# Screening crystals of space group P-3m1 for a target effective electron mass

Which of 11 crystals of space group P-3m1 has an effective electron mass of 0.45 mₑ, to within 0.02 mₑ? We calculate the effective electron mass for one candidate at a time, using GLLB-SC in GPAW. These calculations start from crystal structures that had been relaxed with another method, namely rev-vdW-DF2. Here is the minimum direct gap of each candidate, as found in earlier calculations.

```
candidate	minimum direct gap (eV)
Ge2As2Te5	0.630
Sc2Ge2S5	1.555
PtSnS4	1.873
MoTeSe	1.442
ZrPtS4	1.707
Sc2Ge2Se5	1.316
Sc2Ge2Te5	1.204
GeBi2Sb2Se7	0.431
CdGe2I6	3.121
CdBi4Te7	0.711
Y2Ge2Te5	1.529
```

For crystals of space group P-3m1, earlier results suggest that the effective electron mass is mostly larger where the minimum direct gap is larger. This is our guide in choosing the next candidate.

The search starts with Ge2As2Te5, for which we obtain 0.09 mₑ. Too low. Following the rule of thumb, we move to a larger minimum direct gap and try PtSnS4 (1.873 eV), which gives 0.44 mₑ. The result is near enough to 0.45 mₑ, and this crystal is the one we wanted.